### Search among crystals of space group Fm-3m for a target formation energy

I looked among 8 crystals of space group Fm-3m for a formation energy of -1.6878 eV/atom, within 0.0100 eV/atom. The formation energy was calculated for one candidate after another, with PBE+D3(BJ) in SIESTA.

I already had the mean atomic mass for each candidate, as given below.

```
candidate   mean atomic mass (u)
NaSr2ClO6                   33.0
Ba2NaClO6                   42.9
Cs2InAgCl6                  70.1
Cs2AgBiBr6                 106.2
Sr6SnPbO2                   88.4
Cs2InAgBr6                  96.8
Cs2InAgF6                   60.2
Cs2InAgI6                  125.0
```

For crystals of space group Fm-3m, earlier results indicate that a higher mean atomic mass mostly goes with a higher formation energy, and I chose the candidates with this in mind.

1. The first candidate is Cs2InAgBr6, and its formation energy comes out as -1.5220 eV/atom.
2. Since the result is too high, the next candidate has a lower mean atomic mass. I chose Sr6SnPbO2 (88.4 u), which gives -1.6921 eV/atom.

So this is the crystal that the search was meant to find, reached after two runs.